Which biaxial strain in the (001) plane gives HfTiSi2 (Pmc2_1) a volume per atom of 15.95 Å³? A deviation of up to 0.03 Å³ is accepted. The volume per atom is calculated with PBE in VASP. Only -1, 0, +1 and +2 % are open to calculation.

The first run, at +2 %, gives 16.50 Å³.
So far the result is too high. We know that stretching a crystal usually gives it more volume. That points to +1 %, which gives 16.32 Å³.
The linear estimate from the last two runs is about -1.1 %. We take -1 %, the nearest available, and obtain 15.95 Å³.
Close enough to the target of 15.95 Å³. The search ends after three runs.